## Which of the crystals of two elements has the wanted effective electron mass

The question is which of 9 crystals of two elements reaches an effective electron mass of 0.18 mₑ within 0.01 mₑ. Each candidate gets its own r2SCAN calculation in the unnamed code. From earlier calculations I already have the minimum direct gap for every candidate, listed below.

```
candidate     structure  minimum direct gap (eV)
In2O3              R-3c                      1.8
CaO2             I4/mmm                      3.7
Li2S       antifluorite                      5.0
GaN            wurtzite                      2.4
SnC                 R3m                      1.0
BaSe          rock salt                      2.6
SnO2             P2_1/c                      1.2
SnO2             rutile                      1.8
Mg3P2              Ia-3                      2.0
```

I rely on a trend seen in earlier results for crystals of two elements: those with a larger minimum direct gap mostly have a larger effective electron mass. Starting with BaSe, I obtain an effective electron mass of 0.42 mₑ. The result is too high. Next is In2O3, whose minimum direct gap is smaller at 1.8 eV, and it gives 0.19 mₑ. This is the crystal I was looking for.